At what share of Hf replaced by Mn does the distance to the site's neighbours of Hf3GaC (Cmcm) reach 2.071 Å, within 0.010 Å? We answer this with calculations using PET-OMat-S in UPET. Only the following settings are available for runs: 0, 5.56, 8.33 and 16.67 %.

Starting at 0 %, we find 2.292 Å. The result at the extreme setting exceeds the target, which leaves settings on a single side. Of these, 5.56 % is the next to run, and it returns 2.148 Å.

From a straight line through the last two points we estimate 8.5 %. The closest setting available is 8.33 %, giving 2.108 Å. Not far enough yet. The next setting along the same direction is 16.67 %, and it gives 2.075 Å. Since this is within the tolerance, the search is finished after four runs.